The aim here is to find the share of Cl replaced by I at which the lattice parameter a of LiCl (rock salt) comes to 5.72 Å, within 0.03 Å. Each step is a PET-OMAD-S calculation run in UPET 0.3.1. Calculations are available only at 0, 25, 50 and 75 %, so the answer has to be one of these settings.

Starting at 50 %, we find 5.56 Å. The value is below the target. With only one point we cannot tell the direction, so we try 75 % as well, which gives 5.74 Å.

That is close enough to 5.72 Å, and the search stops after two runs. For the record, interpolating between the runs gives about 72.2 % as the setting for exactly 5.72 Å.